A survey of crystals of four elements for a chosen band gap

Our goal is a band gap of 0.75 eV, within 0.07 eV, and the candidates are 11 crystals of four elements. Each is calculated separately with PBEsol+D3(BJ) using GPAW 26.7.0. Before these calculations, the crystal structures had been relaxed with a different method, namely r2SCAN.

The mean atomic mass is already known for every candidate, and the table below lists it.

| candidate | mean atomic mass (u) |
|---|---|
| ZnAlGaS4 (I-4) | 41 |
| Mg2GePbO4 (Cm) | 49 |
| NaLaSn2O6 (P4/mmm) | 50 |
| Zn2CdTe2Se (Cm) | 96 |
| LiInPb2O6 (P-31m) | 63 |
| NaCdBO3 (C2/c) | 32 |
| Al3In3AsP5 (Cm) | 55 |
| CsLaSn2O6 (P4/mmm) | 61 |
| ZnGeAsP (I2_12_12_1) | 61 |
| InAg2BSe4 (I-4) | 82 |
| ZnCdSeS (P3m1) | 72 |

In earlier results for crystals of four elements, a higher mean atomic mass has mostly been accompanied by a smaller band gap. We use this trend to decide which of the candidates to examine. Taking ZnAlGaS4 first, we obtain 2.81 eV. Since the value lies above the target, we turn to a crystal with a higher mean atomic mass, namely InAg2BSe4 with 82 u, and obtain 0.41 eV. A linear estimate from the last two results places the target at a mean atomic mass of roughly 76 u. Among those left, ZnCdSeS, with 72 u, is nearest, and its result is 0.68 eV. This crystal is therefore the one the search was looking for.